For TiSi2C3 (P3m1), the strain along [0001] under uniaxial stress was sought at which the band gap equalled 2.444 eV to within 0.009 eV. The band gap was calculated with B3PW91 using VASP. The atomic positions and cell shapes were taken from an earlier relaxation with r2SCAN. The calculations were restricted to -3, -2, -1 and 0 %, and no other settings were available.

The first run, at 0 %, gave 2.373 eV. Because the opening run sat at an extreme of the range and its result fell short of the target, the search continued from the one side left open. Setting −2 % was tried next and yielded 2.499 eV. Drawing a straight line through the two most recent results gave an estimate of about −1.1 %. At −1 %, the nearest setting available, the value was 2.449 eV. With 2.449 eV at −1 %, the target of 2.444 eV was met. In total, three runs were made.

The runs were made in the order shown in the table below.

| strain (%) | band gap (eV) |
|---|---|
| 0 | 2.373 |
| −2 | 2.499 |
| −1 | 2.449 |